**Which biaxial strain in the (001) plane gives AlN (rock salt) the minimum direct gap we want?**

In this exercise, we look for the biaxial strain in the (001) plane at which AlN (rock salt) has a minimum direct gap of 7.21 eV, to within 0.01 eV. The calculations use HSE06 in VASP. For the geometry, we used structures that had already been relaxed with r2SCAN. In this exercise, calculations are limited to -0.5, 0, +0.5 and +1 %.

Starting at 0 %, we obtain 7.33 eV. The result is too high, but a single run cannot tell us which way to move. A second run at +1 % gives 7.08 eV. The linear estimate from the last two runs is about +0.48 %. Of the available settings, +0.5 % is nearest. It gives 7.21 eV. That is close enough to the target of 7.21 eV, and we stop after three runs.

To keep track, every run mentioned above is listed here in the order in which it was made.

| strain (%) | minimum direct gap (eV) |
|---|---|
| 0 | 7.33 |
| 1 | 7.08 |
| 0.5 | 7.21 |